The task is to find, among 15 crystals of space group P-62m, one with a maximum atomic spin moment of 7.0 μB within 0.2 μB. The maximum atomic spin moment is calculated with PBE+U in VASP, candidate by candidate.

Earlier calculations have already provided the volume per atom of every candidate:

```
candidate     volume per atom (Å³)
Sr4Ni3F14                     13.9
Ba2Sr2Co3F14                  15.1
Ca4Co3F14                     12.4
Ba4Mn3F14                     16.5
Rb3Ta3Co2O12                  15.7
Ba4Co3F14                     16.0
Sr2Ca2Mn3F14                  13.8
Cs3V3C2O12                    14.2
Ba3V3B2O12                    12.9
Gd2Zn6Si3                     17.8
Sr3V3B2O12                    12.3
Gd3Ru6Sn2B2                   18.3
Ba4Fe3F14                     16.3
Sr4Co3F14                     14.2
Sr3Cr3B2O12                   12.1
```

In earlier results for crystals of space group P-62m, the maximum atomic spin moment is mostly larger where the volume per atom is larger. This is used to pick candidates. The first candidate is Sr4Co3F14, with a maximum atomic spin moment of 2.8 μB. Since the value is too low, we pick Gd3Ru6Sn2B2, whose volume per atom is larger at 18.3 Å³. The result is 6.9 μB. With the target, 7.0 μB, met, this is the crystal sought. The search ends after two runs.